Tuning the in-plane stress of Si3N4 (I-43d) by biaxial strain in the (111) plane

At what biaxial strain in the (111) plane would the in-plane stress of Si3N4 (I-43d) reach -5.78 GPa, within 0.60 GPa? Calculations with PBE in VASP 6.6.1 were used to find out. Only a fixed set of settings was available for the simulations: -1, -0.5, +0.5 and +1 %.

The first run, at -0.5 %, gave -3.03 GPa. The value so far was too high. Since more stretching needs more tensile stress, the next run used -1 %, which gave -6.13 GPa. The value was within the tolerance of the target, which ended the search after two runs. Between the runs, the precise target of -5.78 GPa corresponded to roughly -0.944 %.